### Maximum zone-centre phonon frequency without LO shift of AlAs (wurtzite) as a function of biaxial strain in the (10-10) plane

Task: find the biaxial strain in the (10-10) plane that brings the maximum zone-centre phonon frequency without LO shift of AlAs (wurtzite) to 357 cm⁻¹ (tolerance 1 cm⁻¹). Method: PBEsol, program: VASP 6.6.1. Runs can be carried out at 0, +1.2, +2.4 and +3.6 % and at no other setting.

The search begins at +2.4 %, where the value is 346 cm⁻¹. The value lies below the target. With only one run, the direction is unknown, so +1.2 % is tried next. It yields 351 cm⁻¹. From the last two runs, a straight line puts the target near -0.2 %. Taking the closest setting, 0 %, gives 357 cm⁻¹. The tolerance is met, so no further run is needed.